## Finding the biaxial strain in the (001) plane that gives Nb3Au2 (I4/mmm) a target density

To find the biaxial strain in the (001) plane that brings the density of Nb3Au2 (I4/mmm) to 13.07 g/cm³ (within 0.01 g/cm³), I ran a series of PBEsol calculations in Quantum ESPRESSO. Runs are only possible at -1, -0.5, 0, +0.5 and +1 %, so I'll stick to those.

I started at 0 % and got 12.95 g/cm³. The current value is too low. I went to −1 % because stretching a crystal usually lowers its density, and that run returned 13.08 g/cm³. That falls inside the tolerance, and the search took two runs in total.